Among 13 crystals of two elements, we looked for an effective hole mass of 0.174 mₑ, within 0.040 mₑ. The effective hole mass was computed with r2SCAN+D3(BJ) in VASP for one candidate at a time. Earlier calculations provide the minimum direct gap for all candidates. The table lists them.

```
candidate  structure  minimum direct gap (eV)
HgO           P3_221                      1.6
HfS2       CdI2 type                      2.2
MoS2        P6_3/mmc                      1.8
GeAs            C2/m                      0.6
HfS2          P6_3mc                      2.3
HfS3          P2_1/m                      1.5
Bi2Te3          R-3m                      0.7
BiI3             R-3                      2.8
MoS2             R3m                      1.8
BN          wurtzite                      9.0
In2Se3          Pnma                      1.3
AlTe            C2/m                      2.0
GaSe           P-6m2                      1.5
```

For crystals of two elements, earlier results show that the effective hole mass is mostly larger where the minimum direct gap is larger. The search made use of this. The first calculation, for MoS2 (R3m), gives 0.707 mₑ. To lower the result, we chose Bi2Te3, whose minimum direct gap is smaller (0.7 eV). This gives 0.160 mₑ. The result is within the tolerance, so the search ends with this crystal after two runs.